# Determination of the pressure at which AlCuO2 (P6_3/mmc) attains a prescribed lattice parameter a

Runs at different values of the pressure were performed with PET-OMAD-S in UPET in order to bring the lattice parameter a of AlCuO2 (P6_3/mmc) to 2.825 Å, within 0.004 Å. The settings accessible to the calculations are restricted to 0, 4, 8 and 12 GPa.

Starting at 8 GPa, the calculation yields 2.801 Å. It is known that pressure usually shortens the lattice parameters. With the value so far too low, 0 GPa was therefore calculated next, giving 2.851 Å. The last two runs define a straight line that meets the target near 4.2 GPa. The closest setting that can be used is 4 GPa, which gives 2.825 Å. The value of 2.825 Å at 4 GPa lies within the tolerance, so the search is concluded after three runs.